A search was made for the strain along [11-20] under uniaxial stress that brought the transverse strain of Mg2Zn2CdO5 (R3m) to -0.7 %, within 0.1 %, using calculations with PBE in VASP. Only the settings -2, -1, +1 and +2 % were accessible to the calculations.

The search began at -1 %, where the result was 0.3 %. The current value was too high, and because a crystal that is stretched in one direction usually shrinks across it, the search turned to the side this implied. At +1 % the result was -0.3 %. The last two results, joined by a straight line, pointed to roughly +2.3 %. Since +2 % was the nearest available setting, the run was made there, giving -0.7 %. As this was within the tolerance, the search stopped at that point.